The question here is what strain along [1-100] under uniaxial stress brings the mean nearest-neighbour distance of B6O (R-3m) to 1.5734 Å, within 0.0007 Å. Runs with PET-MAD-S 1.6+D3(BJ) in UPET are used to find it. Calculations exist at -1.6, -0.8, 0, +0.8 and +1.6 %. Settings in between were not run.

The first setting tried is −1.6 %, and the result is 1.5600 Å. At this point the value is too low. The search continues on the side given by the fact that stretching a crystal usually moves its atoms apart, which leads to 0 % and a result of 1.5666 Å. Following a straight line through the two most recent runs, the target would be met at roughly +1.65 %. At +1.6 %, the nearest setting, the result is 1.5731 Å. This is within the tolerance, and the search ends after three runs.